Searching crystals that contain magnesium for a specified transverse speed of sound

Among 12 crystals that contain magnesium, one with a transverse speed of sound of 1.98 km/s to within 0.10 km/s is sought. Candidates are calculated one after another, using LDA in GPAW 26.7.0.

Values of volume per atom for the candidates, as obtained in earlier calculations, are collected below.

| candidate | structure | volume per atom (Å³) |
|---|---|---|
| MgO | rock salt | 9.0 |
| MgNiAs | half-Heusler | 15.1 |
| Mg2SiGeO6 | R3 | 9.1 |
| Mg4TeSe3 | P-43m | 26.9 |
| BaMg2As2 | P-3m1 | 25.7 |
| CaMgSe2 | P4/mmm | 22.3 |
| Na4Mg3ZnAs4 | I-42m | 21.0 |
| Na4MgZn3As4 | I-42m | 19.7 |
| Mg3ZnSe4 | P4/mmm | 19.1 |
| Mg2Ge | antifluorite | 20.7 |
| MgPb3Se4 | Pm-3m | 26.0 |
| Mg4AuRh3 | Im-3m | 14.7 |

The selection relies on a trend seen in earlier results for crystals that contain magnesium: a larger volume per atom mostly accompanies a lower transverse speed of sound. The search begins with Mg4AuRh3, which gives 2.67 km/s. This is above the target, so a crystal with a larger volume per atom is taken next: Mg3ZnSe4, with a volume per atom of 19.1 Å³. It gives 3.10 km/s. The value for Mg3ZnSe4 runs counter to the rule of thumb and moves away from the target. Factors other than the volume per atom evidently contribute, and further candidates are examined. As the result lies above the target, MgPb3Se4 is chosen next for its larger volume per atom of 26.0 Å³. It yields 2.06 km/s. This meets the target within the tolerance, and the crystal sought is thus identified.